For VO2 (P4_2/mnm), the pressure was sought at which the lattice parameter c equalled 2.7840 Å to within 0.0020 Å. The lattice parameter c was calculated with PBEsol using the unnamed plane-wave code. The calculations were restricted to 0, 2.5, 5 and 10 GPa, and no other settings were available.

The first run, at 0 GPa, gave 2.8022 Å. The current value was too high, and because pressure usually shortens the lattice parameters, the search turned to the side this implied. At 5 GPa the result was 2.7853 Å. This met the target of 2.7840 Å within the tolerance, and no further runs were made.